Using PBE in CP2K, we calculate the band gap of 10 crystals of space group C2/m in sequence until one reaches 0.577 eV within 0.100 eV. These calculations start from structures relaxed with PBEsol.

The mean atomic mass of each candidate is already known and listed below.

| candidate | mean atomic mass (u) |
|---|---|
| V2Cd2O7 | 40 |
| KLaC2O6 | 30 |
| KAg3Se2 | 87 |
| FeNiW4B4 | 89 |
| TiO2 | 27 |
| Na2MgGeO4 | 26 |
| TaTe2 | 145 |
| Si2Ge | 43 |
| FeNi | 57 |
| ZrHf4C5 | 87 |

For crystals of space group C2/m, a smaller band gap has mostly been found together with a higher mean atomic mass, and the selection relies on this.

1. The search begins with FeNi. Its calculated band gap is 0.000 eV.
2. The result falls short of the target. We turn to Si2Ge, whose mean atomic mass is lower at 43 u, and obtain 0.533 eV.

The search concludes with this crystal, which matches the target.